In this example we had 10 crystals of four elements and wanted to find one with a formation energy of -2.205 eV/atom, within 0.080 eV/atom. We calculated the formation energy with revTPSS in VASP 6.6.1, one candidate at a time.

Before starting, we collected the known mean atomic mass of each candidate in a table.

| candidate | mean atomic mass (u) |
|---|---|
| MnFeNiPd (P4mm) | 69.0 |
| MgCdSnO3 (Pmm2) | 50.6 |
| Sc3In4BN8 (P3m1) | 44.8 |
| Mg4SiSnO8 (P3m1) | 26.6 |
| ZrTiSiGe (Pmmm) | 60.0 |
| BaHfAl2O6 (I-42m) | 46.6 |
| Li2TaSbO6 (R-3) | 41.3 |
| Ba2ZnTeO6 (Fm-3m) | 56.4 |
| HfWSiC (R3m) | 100.6 |
| BaSn2PbO6 (I4mm) | 67.8 |

We used a trend seen in earlier results for crystals of four elements: those with a higher mean atomic mass mostly had a higher formation energy. This guided which candidate we picked. We began with Ba2ZnTeO6 and obtained a formation energy of -2.037 eV/atom. The result was above the target. We therefore picked MgCdSnO3, with a lower mean atomic mass of 50.6 u, and got -1.512 eV/atom. With MgCdSnO3 the value went the wrong way, even though the rule of thumb said otherwise. The mean atomic mass was clearly not the only factor. We kept searching. Since the value was too high, the next candidate needed a lower mean atomic mass. We took Li2TaSbO6 (41.3 u), which gave -2.191 eV/atom. The search was finished. Li2TaSbO6 had a value of -2.191 eV/atom, which met the target of -2.205 eV/atom, after three runs.